We set out to find which strain along [100] under uniaxial stress gives W2Si3Ge (Cmmm) a density of 10.564 g/cm³, within 0.009 g/cm³, by calculating with PBEsol in the unnamed plane-wave code. The calculations can only be run at a fixed set of settings, however: -3, -2, -1 and 0 %.

We begin at -3 %, which yields 10.753 g/cm³. Because stretching a crystal usually lowers its density, a value that is too high points towards -2 %. Running that setting yields 10.692 g/cm³.

Drawing a straight line through the two most recent results puts the target near +0.1 %. We run at 0 %, the closest setting on offer, and get 10.567 g/cm³. That is within the tolerance, so the search stops here.